This search sought the biaxial strain in its plane giving LaLuGeI2 (single layer) a minimum direct gap of 0.844 eV, within 0.020 eV. All runs used HSE06@PBE with GPAW. The crystal structures had been relaxed with PBEsol before these calculations. Runs were possible only at -1.2, 0, +1.2 and +2.4 %.

Run 1 was made at 0 % and gave 0.949 eV.

One run above the target left the direction open, so the next was made at +2.4 %. It gave 1.150 eV.

From a straight line through the last two points, the target lay at about −1.3 %. A run at the nearest available setting, −1.2 %, returned 0.837 eV.

That met the target of 0.844 eV within the tolerance, which closed the search.